This section looks for the strain along [100] under uniaxial stress that gives ZrW2MoN4 (P2/m) a density of 12.179 g/cm³, allowing a tolerance of 0.007 g/cm³. The calculations were carried out with PBEsol in VASP. For this part of the report, the only settings that could be modelled were -0.8, 0, +0.8 and +1.6 %.

The search began with a run at +1.6 %, giving 12.140 g/cm³. It is known that stretching a crystal usually lowers its density. As the result up to this point was too low, this pointed towards +0.8 %, which gave 12.184 g/cm³. Since this is within the tolerance, the search stopped at this point, having taken two runs. Interpolation between the runs places exactly 12.179 g/cm³ at about +0.891 %.